Out of 13 crystals of space group P3m1, the aim was to find one with a longitudinal speed of sound of 8.030 km/s, allowing 0.200 km/s. Candidates were calculated one after another with PBEsol in the unnamed code. For every candidate, the mean atomic mass had been known beforehand. The table below gave it.

| candidate | mean atomic mass (u) |
|---|---|
| In3NiCu | 93 |
| Al2Ga4As3P3 | 54 |
| InCuSe2 | 84 |
| Al3Ga2InSb6 | 89 |
| ZrTa2SiC4 | 66 |
| Al2Ga3BN6 | 30 |
| CuPtIrRu | 138 |
| AlAgTe2 | 98 |
| YGaN2 | 47 |
| GeC | 42 |
| Ta3NbC2 | 110 |
| TiRuMo2N4 | 50 |
| Al3NiIrRu | 72 |

For crystals of space group P3m1, earlier results indicated that a higher mean atomic mass mostly went with a lower longitudinal speed of sound. We used this to choose among the candidates.

For the first candidate, In3NiCu, the calculation gave 4.210 km/s.

Since the value was below the target, the search moved to a lower mean atomic mass with Al2Ga3BN6, at 30 u, which gave 8.805 km/s.

From the last two results, a linear estimate gave a mean atomic mass of about 41 u. Of those not yet calculated, GeC was nearest at 42 u. It gave 8.108 km/s.

This crystal met the target within the tolerance, and the search ended after three runs.